### Finding a crystal with a given band gap among crystals of three elements

Which of 11 crystals of three elements has a band gap of 2.5 eV, within 0.2 eV? We calculated the band gap with PBEsol0 in VASP 6.6.1, one candidate at a time. Before these calculations, the structures were relaxed with PBE.

For each candidate, the table gives the known mean atomic mass.

```
candidate        mean atomic mass (u)
Al7GaN8 (Pm)                    23.17
InB3P4 (P-43m)                  33.89
WMoO6 (P4mm)                    46.97
Y3TaO7 (Cmcm)                   50.88
ZrSiO4 (P2)                     30.55
Sc3InN4 (Pmmm)                  38.21
YIn2N3 (P-3m1)                  60.09
GeSnO4 (P2_1/c)                 42.56
Cd4HgS5 (I-4m2)                 81.05
TiGeO4 (Cmmm)                   30.75
SnC2O6 (C222)                   26.53
```

Among crystals of three elements, a higher mean atomic mass mostly goes with a smaller band gap, according to earlier results. This trend guided the search.

Cd4HgS5 was calculated first. It gives 2.0 eV.

The result falls short of the target. YIn2N3, with its lower mean atomic mass of 60.09 u, gives 2.4 eV.

It is therefore the crystal we were looking for. The search took two runs.